This entry records the search for the pressure at which the density of K5ICl4 (R-3m) reaches 2.756 g/cm³, within 0.020 g/cm³. Each run is a PBEsol calculation performed in VASP. Calculations are available only at the following settings: 0, 1, 2 and 4 GPa.

A first calculation at 0 GPa returns 2.354 g/cm³.

So far the result is too low. It is known that pressure raises the density. The search therefore moves to 2 GPa, which yields 2.585 g/cm³.

A straight line through the last two runs reaches the target at about 3.5 GPa. The nearest available setting is 4 GPa, which gives 2.759 g/cm³.

This lies within the tolerance around the target of 2.756 g/cm³, and the search ends after three runs.

The table that follows gathers all of the runs described above, in their original order.

| pressure (GPa) | density (g/cm³) |
|---|---|
| 0 | 2.354 |
| 2 | 2.585 |
| 4 | 2.759 |